**The search for a specified ionisation energy among films with (10-11) faces**

The task is to find, among 14 films with (10-11) faces, a crystal whose ionisation energy is 4.5 eV, with a tolerance of 0.1 eV. Each candidate is calculated in turn using PBEsol in VASP.

Previous calculations provide the mean nearest-neighbour distance of each candidate, and the table below gathers them together.

\begin{tabular}{lrrr}
\hline
candidate & crystal structure & film & mean nearest-neighbour distance (Å) \\
\hline
LuInO3(10-11) & R-3 & 9.2 Å & 2.099 \\
AlGaO3(10-11) & R-3 & 12.1 Å & 1.836 \\
Ga2O3(10-11) & R-3c & 4.1 Å & 1.806 \\
GaSiO3(10-11) & P-31m & 10.1 Å & 1.767 \\
BeF2(10-11) & P6\_222 & 13.3 Å & 1.518 \\
CaZn2P2(10-11) & P-3m1 & 12.3 Å & 2.463 \\
Ti2O3(10-11) & R-3c & 4.2 Å & 1.865 \\
GeSb2Te2Se2(10-11) & R-3m & 10.6 Å & 2.718 \\
La2O3(10-11) & P-3m1 & 8.9 Å & 2.274 \\
AlCoO3(10-11) & R-3 & 7.9 Å & 1.809 \\
SrCd2Sb2(10-11) & – & 7 Å, Sr at the surface & 2.932 \\
BaCd2Sb2(10-11) & P-3m1 & 3.7 Å & 2.930 \\
NaNbO3(10-11) & R-3 & 8.9 Å & 1.955 \\
Li2ZrN2(10-11) & P-3m1 & 7.5 Å & 1.940 \\
\hline
\end{tabular}

Among films with (10-11) faces, a larger mean nearest-neighbour distance has mostly gone together with a lower ionisation energy in earlier results, and this is used to choose among the candidates. For the first candidate, CaZn2P2(10-11), the ionisation energy comes out at 4.8 eV. As the result lies above the target, the next choice is GeSb2Te2Se2(10-11), with a larger mean nearest-neighbour distance of 2.718 Å. It gives 4.5 eV. This crystal meets the requirement, and the search is complete.